**The pressure at which TaRu2W (Pmmm) reaches a given change in volume per atom**

At what pressure does the change in volume per atom of TaRu2W (Pmmm) come to -5.47 %, within 0.20 %? This is answered by calculations with LDA, carried out in SIESTA 5.4.2. The data set contains runs for 5, 10, 15 and 20 GPa, and for no other settings.

A first run is made at 5 GPa. It gives -1.54 %. The first run used a setting at one end of the available range, and its value came out too high. Only settings on one side of it remain, so the next run uses 15 GPa. It gives -4.27 %. A linear estimate from the last two runs gives about 19.4 GPa. The next run is therefore at 20 GPa, the nearest available setting, and the result is -5.52 %. That lies close enough to the target of -5.47 %, so no further runs are needed.